Among 9 crystals that contain tellurium, we seek one with a formation energy of −1.29 eV/atom to within 0.04 eV/atom, calculating the formation energy with PBEsol in GPAW for one candidate at a time.

The candidates and their known values of the mean atomic mass are given in the following table.

| candidate | structure | mean atomic mass (u) |
|---|---|---|
| PtWTe4 | P-3m1 | 148.2 |
| ScAlCdTe2S2 | C2 | 72.0 |
| ScTe | rock salt | 86.3 |
| Ge2Pb4TeSe4S | Amm2 | 120.8 |
| Mg4Te3Se | P-4m2 | 69.9 |
| Zr2SiGeTe8 | Pmmm | 108.7 |
| Ti4TeS7 | R3m | 45.3 |
| Zn3TeSe2 | P6_3mc | 80.3 |
| Zn2Cd2Te2SeS | P3m1 | 90.2 |

Earlier results for crystals that contain tellurium indicate that those with a higher mean atomic mass mostly also have a higher formation energy, and this trend guides the choice of candidates.

Ge2Pb4TeSe4S is calculated first and gives −0.34 eV/atom. With the value too high, a lower mean atomic mass is sought, and Mg4Te3Se (69.9 u) is selected. It returns −0.91 eV/atom. The result is above the target, so Ti4TeS7, with a lower mean atomic mass of 45.3 u, is calculated next and gives −1.26 eV/atom. Agreement with −1.29 eV/atom is achieved within the tolerance, identifying this crystal as the one sought.